Target formation energy of Ni8Si7Ge (Pm): search over the share of Ni replaced by Pt

This search seeks the share of Ni replaced by Pt for which the formation energy of Ni8Si7Ge (Pm) equals −0.6321 eV/atom within 0.0100 eV/atom. All runs are r2SCAN calculations in the unnamed code. Only the settings 0, 37.5, 62.5, 87.5 and 100 % are available for calculation.

Run 1 is at 0 % and gives −0.4434 eV/atom. At the starting setting, which lies at one end of the range, the value came out too high. All remaining candidates lie on one side of this setting. Of these, 62.5 % was run next. Its result is −0.5804 eV/atom. A straight line through the last two runs reaches the target at about 86 %. The nearest available setting is 87.5 %, which gives −0.6311 eV/atom. The target is met within the tolerance. The search ends with this run.